Which pressure gives CoNiSi4 (P4/mmm) a maximum zone-centre phonon frequency without LO shift of 447 cm⁻¹, within 1 cm⁻¹? We answer this with LDA calculations in CP2K. Runs are available at 0, 1.5, 3 and 6 GPa and at no other setting, so the answer must be one of these.

We begin at 0 GPa, which gives 442 cm⁻¹. Our first choice is the setting at one end of the range, and the result is too low. Only one side is left to search. We continue with 1.5 GPa, which gives 448 cm⁻¹. This result meets the target within the tolerance, and the search ends.